Among 12 crystals that contain nitrogen, one with a transverse speed of sound of 5.29 km/s within 0.10 km/s is sought. r2SCAN calculations in VASP treat one candidate at a time. Earlier calculations provide the volume per atom for all candidates, as shown here.

```
candidate,volume per atom (Å³)
GaInN2 (P3m1),13.508
ScAlN2 (P4/mmm),10.052
In4As3N (P-43m),24.716
TiNbN2 (P4/mmm),10.180
Y2PN (P4/mmm),19.026
TaN (NiAs type),10.796
Ga6As5N (P31m),20.415
SnNF (half-Heusler),11.720
B2PN (P3m1),8.785
Sc3GaN4 (C2/m),11.036
GaBN2 (P-4m2),8.426
Sc4InN5 (Immm),11.719
```

In earlier results for crystals that contain nitrogen, those whose volume per atom is larger mostly have a lower transverse speed of sound. The selection follows this rule, restricted to crystals that contain nitrogen.

The first candidate is SnNF, with a transverse speed of sound of 3.50 km/s. This is too low, so a crystal with a smaller volume per atom is next: GaBN2, with 8.426 Å³. It gives 5.85 km/s. A linear estimate through the last two points gives a volume per atom of about 9.211 Å³, so B2PN, at 8.785 Å³, is next. It yields 7.91 km/s. B2PN goes against the expected trend and lands further from the target. The volume per atom alone does not decide, and the search goes on. The next candidate, Sc4InN5, has a larger volume per atom of 11.719 Å³ and gives 5.34 km/s. This crystal is the one sought, and the search ends after four runs.